The aim here is to find, among 13 crystals that contain gallium, one with an elastic constant C33 of 286.3 GPa to within 20.0 GPa. Each candidate is calculated in turn using PET-MAD-S 1.6+D3(BJ) in UPET.

Earlier calculations give the volume per atom of each candidate, as listed below.

| candidate | structure | volume per atom (Å³) |
|---|---|---|
| LiGaTeS | R3m | 24.48 |
| AlGa4InAs6 | P3m1 | 23.40 |
| NaGaTeS | R3m | 28.91 |
| KGaTeS | R3m | 33.75 |
| AlGa3TlN5 | R3m | 12.14 |
| Ga2TeSe | R3m | 27.19 |
| GaBP2 | R3m | 15.51 |
| GaCu2BSe4 | I-4 | 18.99 |
| Sc2GaN3 | P-3m1 | 10.51 |
| Be2GaCuS4 | I-42m | 16.18 |
| GaIn5P6 | P-4m2 | 24.40 |
| AlGa3In3As7 | R3m | 24.84 |
| AlGa4N5 | R3m | 11.09 |

Earlier work on crystals that contain gallium suggests a helpful rule for them: where the volume per atom is larger, the elastic constant C33 is mostly lower. This guides the choice.

The search opens with AlGa3In3As7, and its elastic constant C33 is 124.7 GPa.

The last result is too low, which points to a crystal with a smaller volume per atom. For Be2GaCuS4, with 16.18 Å³, we get 136.0 GPa.

Too low, so a smaller volume per atom is called for. The next choice is Sc2GaN3, at 10.51 Å³, and it yields 439.8 GPa.

A linear estimate from the last two results points to a volume per atom near 13.37 Å³. The nearest remaining candidate is AlGa3TlN5, at 12.14 Å³, which yields 389.6 GPa.

From a linear estimate based on the last two results, the target lies at a volume per atom of about 15.49 Å³. Among those left, GaBP2 is nearest (15.51 Å³) and gives 292.4 GPa.

That makes it the crystal the search was after, and it ends after five runs.